## Finding the strain along [100] under uniaxial stress at which V5SiB2 (I4/mcm) reaches a target density

Finding the strain along [100] under uniaxial stress at which the density of V5SiB2 (I4/mcm) is 5.614 g/cm³, within 0.006 g/cm³, took several r2SCAN calculations in VASP 6.6.1, which I describe below. Bear in mind that the calculations can be set up at -1.2, 0, +1.2 and +2.4 % and at no other settings.

The first setting was -1.2 %, with a result of 5.739 g/cm³. Since the value was too high and stretching a crystal usually lowers its density, the sensible next step was 0 %. It gave 5.696 g/cm³. A straight line through the last two runs reaches the target at about +2.3 %, and the nearest setting available is +2.4 %, which gave 5.612 g/cm³. Since this lies within the tolerance, the search was complete after three runs.